This record addresses the following question: at which strain along [1-100] under uniaxial stress does the band gap of Ga3InS4 (P3m1) reach 1.832 eV, within 0.020 eV? The answer is determined by calculations with GLLB-SC in GPAW. Before the present calculations, each structure was relaxed with PBE+D3(BJ). The search is restricted to the computed settings, namely -3, -1.5, 0, +1.5 and +3 %.

A first calculation at -3 % gives 2.306 eV.

The search began at the end of the range of settings. That result exceeded the target, which leaves settings in only one direction. Accordingly, -1.5 % followed, with a result of 2.303 eV.

The change was in the correct direction but too small, so the search continues to 0 %, which gives 2.161 eV.

On a straight line through the last two results, the target lies at approximately +3.5 %. At +3 %, the closest available setting, the value is 1.825 eV.

The result is close enough to 1.832 eV, so no further runs are needed. The search took four runs.